Goal for RhRu9 (P-6m2): find the biaxial strain in the (0001) plane that gives a density of 12.947 g/cm³, to within 0.030 g/cm³. Runs are done in VASP 6.6.1 at the r2SCAN level. Runs can be done only at -3, -2, -1 and 0 %.

Run 1, at 0 %, yields 12.389 g/cm³. So far the value is too low. Known from physics: stretching a crystal usually lowers its density. Next run uses -2 % and gives 12.757 g/cm³. On a linear estimate the target lies at about -3.0 %. The closest setting that can be run is -3 %: 12.948 g/cm³. Result accepted: -3 % gives 12.948 g/cm³, close enough to 12.947 g/cm³, after three runs.